We want to know at which pressure the density of TiVSi4 (F222) comes to 4.43 g/cm³, allowing a deviation of 0.01 g/cm³. Calculations with PBE in VASP give the answer. The runs can only be made at the following settings: 0, 1.5, 3 and 6 GPa.

The search begins with a run at 6 GPa, which gives 4.51 g/cm³. We know that pressure raises the density. With the current value too high, this points to 1.5 GPa as the next setting, which gives 4.39 g/cm³. If we draw a straight line through the last two results, it meets the target at roughly 3.0 GPa. We use the closest setting, 3 GPa, and obtain 4.43 g/cm³. That is close enough to 4.43 g/cm³, and no further runs are needed.